Calculations with PBEsol+D3(BJ) in GPAW 26.7.0, one candidate at a time, are used to find which of 11 crystals of three elements has an effective hole mass of 1.5 mₑ, allowing 0.1 mₑ. Before these calculations, the crystal structures had been relaxed with a different method, PBE+D3(BJ).

Earlier calculations already provide the band gap of each candidate, listed in the table below.

```
candidate	band gap (eV)
Bi2SeS2 (Pm)	0.4
Sn3SeS5 (P3m1)	0.7
In2SeS (P6_3mc)	0.5
Al4Se3S (Pm)	1.1
MgHgI4 (P2_1/m)	1.6
Sn4SeS7 (P3m1)	0.5
Cd2HgCl6 (C2/m)	2.5
CdHg3Cl8 (P-42m)	1.7
CaB2I8 (P-3m1)	1.3
CdHg3I8 (P-42m)	1.2
ZnSiN2 (R3m)	0.7
```

Among crystals of three elements, the band gap and the effective hole mass tend to rise together in earlier results, so a larger band gap points to a larger effective hole mass. This helps decide where to look.

1. The first candidate is Sn3SeS5, and its effective hole mass comes out at 0.5 mₑ.
2. That is too low, so the next candidate should have a larger band gap: MgHgI4, with 1.6 eV. It gives 0.7 mₑ.
3. Since the value is below the target, the search moves to a crystal with a larger band gap, namely Cd2HgCl6 (2.5 eV), which gives 1.5 mₑ.

The result sits close enough to the target to settle the matter, and the search ends with this crystal after three runs.